### Finding the biaxial strain in the (001) plane at which TaVO5 (Pmc2_1) reaches a wanted minimum direct gap

This search targets a minimum direct gap of 1.758 eV (within 0.020 eV) for TaVO5 (Pmc2_1), varying the biaxial strain in the (001) plane. All runs use LDA in VASP. The crystal structures were relaxed beforehand with PBEsol. Runs can be performed at 0, +1.5, +3 and +4.5 %, but not at any intermediate setting.

Our first run is at 0 % and gives 1.860 eV. Starting from an extreme setting, the first result came out too high. This leaves the settings on one side only, and the next run, with +3 %, yields 1.651 eV. By a linear estimate the target lies near +1.5 %. The nearest setting we can use is +1.5 %, which gives 1.764 eV. This lies within the tolerance, which completes the search.